## Search among crystals that contain tungsten for a specified effective hole mass

A crystal with an effective hole mass of 0.891 mₑ, within a tolerance of 0.010 mₑ, is sought among 9 crystals that contain tungsten. Calculations are performed one crystal at a time, with r2SCAN+D3(BJ) in GPAW.

The following values of minimum direct gap were taken from earlier calculations on the candidates.

<table>
<tr><th>candidate</th><th>minimum direct gap (eV)</th></tr>
<tr><td>WMoTeS3 (Cm)</td><td>1.38</td></tr>
<tr><td>W3Se2S4 (Cm)</td><td>1.56</td></tr>
<tr><td>WSeS (P3m1)</td><td>1.20</td></tr>
<tr><td>W3SeS5 (Cm)</td><td>1.91</td></tr>
<tr><td>W2TeSe2S (Cm)</td><td>1.37</td></tr>
<tr><td>WMoSe4 (Pmma)</td><td>1.34</td></tr>
<tr><td>WSeS (P-6m2)</td><td>0.97</td></tr>
<tr><td>W3MoTe2S6 (Pm)</td><td>1.49</td></tr>
<tr><td>W2Mo2SeS7 (Pm)</td><td>1.52</td></tr>
</table>

In earlier results for crystals that contain tungsten, the minimum direct gap and the effective hole mass mostly move in opposite directions: a larger minimum direct gap goes with a smaller effective hole mass. This trend is used in selecting the next candidate. The search begins with W3Se2S4, giving 0.697 mₑ. Being below the target, the result points to a smaller minimum direct gap. For WSeS (P3m1) (minimum direct gap 1.20 eV), the calculation gave 0.971 mₑ. A straight line through the last two results put the target at a minimum direct gap of about 1.31 eV. Of the remaining candidates, WMoSe4 came nearest (1.34 eV) and gave 0.889 mₑ. The result lies within the tolerance, and the crystal is taken as the one that was looked for.